The question is which of 16 films with (110) faces has an ionisation energy of 6.80 eV, within 0.10 eV. I calculate the ionisation energy with r2SCAN in VASP 6.6.1, one candidate at a time. The table below lists the band gap of each candidate from earlier calculations.

| candidate | crystal structure | film | band gap (eV) |
|---|---|---|---|
| CaC2(110) | I4/mmm | 13.5 Å | 1.79 |
| InAs(110) | zinc blende | 6.4 Å | 0.73 |
| GaCuS2(110) | I-42d | 5.6 Å | 1.22 |
| SiGe(110) | zinc blende | 7.8 Å, H-capped | 1.48 |
| PbS(110) | rock salt | 8.3 Å | 1.63 |
| SrSe(110) | rock salt | 8.8 Å | 2.46 |
| Si3Ge(110) | Pmma | 4.1 Å, H-capped | 2.89 |
| SrC2(110) | I4/mmm | 5.8 Å | 2.34 |
| GeSn(110) | zinc blende | 10.8 Å, H-capped | 0.77 |
| BN(110) | zinc blende | 7.7 Å | 3.05 |
| Mg2SeS(110) | P4/mmm | 10.6 Å | 3.08 |
| SrF2(110) | fluorite | 16.3 Å | 6.33 |
| BSb(110) | zinc blende | 7.4 Å | 0.37 |
| TiRuTe(110) | half-Heusler | 6.4 Å | 0.24 |
| LiMgAs(110) | half-Heusler | 11.0 Å | 1.90 |
| Si(110) | Ia-3 | 7.0 Å, H-capped | 1.36 |

For films with (110) faces, earlier results show the band gap and the ionisation energy mostly rising together. I use this to pick the next candidate.

1. For Si(110), the first candidate, the ionisation energy comes out at 4.85 eV.
2. That is too low, so I take a crystal with a larger band gap next: SrF2(110), whose band gap is 6.33 eV. It gives 6.81 eV.

This lies within the tolerance, so the search ends with this crystal after two runs.